The biaxial strain in the (001) plane at which the band gap of Y2C3N6 (C2/m) attains 2.135 eV, to within 0.010 eV, is to be determined. For this purpose, calculations are carried out with PBEsol using the unnamed code. The settings open to calculation are restricted to -4.5, -3, -1.5 and 0 %.

A first calculation is made at 0 %, giving 2.361 eV. A value that is too high was obtained in the first run, which used the end point of the range of settings. The remaining settings all lie on one side of it, and −3 % is taken next. It gives 2.222 eV. From a straight line through the two most recent results, the target is expected at about −4.9 %. At −4.5 %, the closest setting available, 2.133 eV is obtained. With this result the target of 2.135 eV is reached within the tolerance, and the search is ended.

A summary of every run described so far is provided below, with the runs listed in the order in which they were made.

| strain (%) | band gap (eV) |
|---|---|
| 0 | 2.361 |
| −3 | 2.222 |
| −4.5 | 2.133 |